Finding the strain along [111] under uniaxial stress that gives Ti4Co7Ge6 (Im-3m) a chosen density

The aim is to find the strain along [111] under uniaxial stress at which Ti4Co7Ge6 (Im-3m) has a density of 8.022 g/cm³, within 0.008 g/cm³. The runs were made with PBEsol in Quantum ESPRESSO. Calculations can be run only at the settings -1, 0, +1 and +2 %, so the answer has to be taken from among these values.

The result of the first run, at 0 %, is 8.000 g/cm³. Here the value is too low, and stretching a crystal usually lowers its density. This points to −1 % as the next setting, which yields 8.040 g/cm³. Since the results for −1 % and 0 % bracket 8.022 g/cm³ but neither is within the tolerance, no available setting meets the target. The closest result, 8.040 g/cm³, comes from −1 %. A linear estimate between the two puts the target at approximately −0.6 %.